We look for the pressure that brings the mean nearest-neighbour distance of TaN (rock salt) to 2.1857 Å (tolerance 0.0007 Å), using PBEsol in SIESTA. Runs are possible only at 0, 2.5, 5 and 7.5 GPa.

We start at 0 GPa and get 2.1905 Å. The current result is too high. It is known that pressure usually brings the atoms closer together. This points to 2.5 GPa, which gives 2.1858 Å. The result is close enough to the target of 2.1857 Å. The search stops here.